Among 12 crystals of space group P3m1 that contain phosphorus, we search for one with an elastic constant C33 of 130 GPa within 8 GPa, calculating each candidate separately with PET-OMat-S in UPET 0.3.1.

Here are the candidates together with their formation energy, taken from earlier calculations.

```
candidate    formation energy (eV/atom)
Ga8P3N5                          -0.262
AlGaBiP                          -0.126
Li3Cu3AsP                        -0.363
AlGeP                            -0.363
Al6PN5                           -1.168
In6PN5                            0.069
In3P2N                           -0.002
GaIn2P3                          -0.265
Ga6PN5                           -0.372
Ga3In3Sb2P4                      -0.170
TaNbMoP3                         -0.845
AlInP2                           -0.401
```

Since earlier results for crystals of space group P3m1 that contain phosphorus show that a higher formation energy mostly comes with a lower elastic constant C33, the formation energy serves as a guide.

1. We begin with AlGeP and obtain 152 GPa.
2. Too high, then. Next is GaIn2P3, whose formation energy of -0.265 eV/atom is higher, and it yields 129 GPa.

Here we have found the crystal in question, and no further run is needed.